# A target ionisation energy among films with (010) faces

We search among 13 films with (010) faces for one with an ionisation energy of 2.11 eV within 0.10 eV, computing one candidate at a time with r2SCAN in VASP. We first relax all structures with PBEsol and then run the calculations on them.

The following table gives the band gap of the candidates, as obtained in earlier calculations.

```
candidate         crystal structure                     film  band gap (eV)
Mg2ZnHg2Te5(010)                 Cm                    4.5 Å            2.3
LaYO3(010)                   P2_1/m                    7.5 Å            3.4
KClO3(010)                        –    8 Å, O at the surface            5.6
Zn2CdHgS4(010)                   Cm                    9.9 Å            2.0
ZnGeN2(010)                  P2_1/c                   12.7 Å            1.8
InBr(010)                      Cmcm                   12.1 Å            1.3
ZrO2(010)                      Pnma                    4.0 Å            5.3
Al2InP3(010)                   Imm2                   11.9 Å            1.4
Sb4Te3Se3(010)                 C2/m                    8.3 Å            1.0
ScAl2InN4(010)                    –  12 Å, Sc at the surface            1.6
BaCSNCl(010)                 P2_1/m                    9.1 Å            4.4
Rb4PdPtC4(010)                 C2/m                   10.7 Å            1.2
ZrHfO4(010)                    Pmmn                    8.9 Å            3.5
```

The choice follows a trend seen in earlier results for films with (010) faces. Those with a larger band gap mostly also have a higher ionisation energy. Candidate one is Zn2CdHgS4(010), which yields 6.10 eV. The result lies above the target. We move to a smaller band gap and choose Rb4PdPtC4(010) (1.2 eV), which yields 2.13 eV. That is within the tolerance, so the search has found its crystal.